**Tuning the lattice parameter c of Si5Ge3 (Cm) by share of Si replaced by Sn**

Goal: find the share of Si replaced by Sn at which the lattice parameter c of Si5Ge3 (Cm) reaches 10.457 Å, within 0.060 Å. Calculated with PBE in the unnamed plane-wave code. The available settings are 0, 40, 60, 80 and 100 %. Nothing in between can be run.

Started at 40 %. Result: 9.914 Å.

Too low. One run does not show which way to go. Second run at 80 %: 10.446 Å.

This is within the tolerance of the target. The search ends.